Using GPAW with PBEsol, I looked for the pressure at which the effective hole mass of Ta3VO10 (Pm) came to 2.165 mₑ, allowing a deviation of 0.020 mₑ. The crystal structures had been relaxed with r2SCAN before these calculations. The calculations could only be run at 0, 5, 10, 15 and 20 GPa.

My first run was at 0 GPa. It gave 3.058 mₑ. The result from the first run, made at an end setting, was too high. Because no setting existed past that end, the search could only continue in one direction, and 5 GPa gave 2.209 mₑ. Right direction, not far enough. The next run, further along at 10 GPa, gave 2.160 mₑ. Since that was close enough to 2.165 mₑ, no further runs were needed. Between the runs, an interpolation put the exact value of 2.165 mₑ at around 9.49 GPa.